The target is a minimum direct gap of 3.62 eV, with a tolerance of 0.10 eV, among 14 crystals that contain gallium. Each candidate is calculated in turn with PBE+D3 in GPAW. These calculations start from structures that had already been relaxed with PBE. Already available for all candidates is the mean atomic mass, given in this table.

```json
[
  {"candidate": "AlGaSe3", "structure": "C2/m", "mean atomic mass (u)": 67},
  {"candidate": "Al2GaInN4", "structure": "P3m1", "mean atomic mass (u)": 37},
  {"candidate": "GaInAsP", "structure": "R3m", "mean atomic mass (u)": 73},
  {"candidate": "AlGa3As2P2", "structure": "Pm", "mean atomic mass (u)": 56},
  {"candidate": "Ga3InP4", "structure": "Pm", "mean atomic mass (u)": 56},
  {"candidate": "AlGa5P6", "structure": "P3m1", "mean atomic mass (u)": 47},
  {"candidate": "Ga3AlN4", "structure": "Pm", "mean atomic mass (u)": 37},
  {"candidate": "ZnGa4CdO8", "structure": "C2/m", "mean atomic mass (u)": 42},
  {"candidate": "AlGaSbP", "structure": "R3m", "mean atomic mass (u)": 62},
  {"candidate": "Al5GaN6", "structure": "P31m", "mean atomic mass (u)": 24},
  {"candidate": "Al2Ga3InN6", "structure": "P3m1", "mean atomic mass (u)": 38},
  {"candidate": "AlGa5P6", "structure": "Cm", "mean atomic mass (u)": 47},
  {"candidate": "Al2GaBN4", "structure": "Pm", "mean atomic mass (u)": 24},
  {"candidate": "AlGaO3", "structure": "Cm", "mean atomic mass (u)": 29}
]
```

Earlier results for crystals that contain gallium show that those with a higher mean atomic mass mostly have a smaller minimum direct gap. This guides the choice of candidates.

Starting with AlGa5P6 (Cm), the calculation gives 1.69 eV. The result falls short of the target. Moving to a lower mean atomic mass, the next candidate is Al5GaN6 (24 u), which gives 3.65 eV. That makes it the crystal sought, and the search stops after two runs.